**Matching a set band gap within films that contain indium**

One candidate at a time, calculations with PBE in VASP 6.6.1 determine the band gap until one of 13 films that contain indium gives 1.191 eV within 0.070 eV. Each candidate already has a calculated mean nearest-neighbour distance from earlier work, listed here:

| candidate | crystal structure | film | mean nearest-neighbour distance (Å) |
|---|---|---|---|
| ScInCu2(110) | Heusler | 9.1 Å | 2.753 |
| AlInSbAs(11-20) | R3m | 4.4 Å | 2.557 |
| InSe(010) | Pnnm | 22.2 Å | 2.701 |
| InPb(11-20) | R-3m | 10.5 Å | 3.326 |
| Sc4InN5(110) | I4/mmm | 6.8 Å | 2.214 |
| In3Cu2(0001) | – | 14 Å, Cu at the surface | 2.821 |
| InBP2(11-20) | R3m | 3.7 Å | 2.050 |
| Al2GaIn2Sb5(100) | Imm2 | 4.5 Å | 2.689 |
| ScInCdO4(11-20) | R3m | 3.5 Å | 2.067 |
| InNiCu(11-20) | P3m1 | 4.2 Å | 2.574 |
| ScInO3(100) | C2/m | 5.8 Å | 2.069 |
| Ti2In3(001) | – | 12 Å, Ti at the surface | 3.003 |
| AlIn2As3(010) | Cc | 19.2 Å | 2.539 |

In earlier results for films that contain indium, the band gap is mostly smaller when the mean nearest-neighbour distance is larger. The candidates are chosen with this in mind. A calculation for InNiCu(11-20), the first candidate, gives a band gap of 0.000 eV. The result falls short of the target. The search moves to a smaller mean nearest-neighbour distance and takes InBP2(11-20) (2.050 Å), which gives 1.185 eV. This crystal meets the target of 1.191 eV, so no further candidate follows.